### Tuning the mean nearest-neighbour distance of GaInN2 (P3m1) by biaxial strain in the (0001) plane

Task: find the biaxial strain in the (0001) plane at which GaInN2 (P3m1) has a mean nearest-neighbour distance of 2.018 Å ± 0.001 Å, using PET-OMat-S in UPET. The available settings are -1, 0, +1 and +2 %, and no others.

Starting point: +2 %, giving 2.033 Å. The value so far is too high. Since stretching a crystal usually moves its atoms apart, the next setting is 0 %, which gives 2.018 Å. That meets the target 2.018 Å within the tolerance. Search complete after two runs.